## Target uniaxial stress of GaP (zinc blende) and the corresponding strain along [001] under uniaxial stress

At what strain along [001] under uniaxial stress does GaP (zinc blende) have a uniaxial stress of −0.819 GPa, within 0.200 GPa? This is determined by calculation, using LDA in SIESTA. Only the settings -1.6, -0.8, +0.8 and +1.6 % are available for calculation.

Starting at +1.6 %, the value obtained is 1.658 GPa. The result stands too high, and more stretching needs more tensile stress. On that basis +0.8 % is chosen next and gives 0.823 GPa. The last two runs, joined by a straight line, point to about −0.77 %. The run at −0.8 %, the nearest available, gives −0.797 GPa. The result is within tolerance of the target of −0.819 GPa, and the search closes here.